This memo describes a search among 10 crystals of two elements for one with a density of 10.1 g/cm³, within 0.3 g/cm³. Candidates are calculated one by one with revPBE in VASP.

The mean atomic masses of the candidates are known beforehand and are tabulated below.

| candidate | structure | mean atomic mass (u) |
|---|---|---|
| WC | rock salt | 98 |
| MoSi2 | P6_222 | 51 |
| BaO2 | I4/mmm | 56 |
| Pd3B | Cu3Au type | 83 |
| HgTe | zinc blende | 164 |
| ZrS | rock salt | 62 |
| FeO | rock salt | 36 |
| Li2Se | antifluorite | 31 |
| Cu3O2 | I4/mmm | 45 |
| MgO2 | Pa-3 | 19 |

Earlier results for crystals of two elements show that those with a higher mean atomic mass mostly have a higher density. This guides the choice of the next candidate.

1. A first calculation, for ZrS, gives 5.7 g/cm³.
2. With the result too low, a candidate with a higher mean atomic mass is selected, namely WC at 98 u. It yields 15.3 g/cm³.
3. Drawing a straight line through the two most recent results gives a mean atomic mass of roughly 78 u. Among those left, Pd3B (83 u) is nearest and yields 10.1 g/cm³.

This is the crystal that was sought, and the search ends.